Our question: at what thickness of a film with (110) faces does the electron affinity of InSb (zinc blende) reach 4.17 eV, within 0.02 eV? We answer it with LDA calculations in the unnamed code. The available settings are 4.6, 9.1, 13.7 and 18.2 Å. No values in between can be computed here.

The first run is at 4.6 Å. It gives 3.96 eV.

The first run sat at the edge of the available settings. Its result was too low, so every remaining candidate lies on one side. We try 9.1 Å and get 4.06 eV.

Right direction, too small a step. We continue to 13.7 Å. There the value is 4.18 eV.

This is close enough to the target of 4.17 eV. We stop here.